I wanted one of 11 crystals of space group Pm with a shear modulus of 30.36 GPa, within 2.00 GPa. The candidates were calculated one by one with PET-OMat-S in UPET 0.3.1.

Earlier calculations give the following volume per atom for the candidates:

```
candidate	volume per atom (Å³)
CoNi2PtGe4	14.37
Pd3PtSi3Ge	15.56
Al2Ga3In5As10	26.56
NbV3Si3Ge	14.36
Ta2CrMoP4	15.02
HfNiPt2Si4	15.50
YAl3Ga3InN8	12.57
Al4PN3	12.72
Pd3Pt3Si2Ge	15.00
Pd4SiGe3	16.24
Al2GaInSbAs3	26.63
```

The earlier results for crystals of space group Pm point to a trend: a larger volume per atom mostly goes along with a lower shear modulus. That's what guides the choice here.

First up: Pd3PtSi3Ge, with a shear modulus of 55.04 GPa.

Since the result is above the target, I picked a crystal with a larger volume per atom, Al2Ga3In5As10 with 26.56 Å³, and got 30.31 GPa.

This crystal fits 30.36 GPa, which means the search is over after two runs.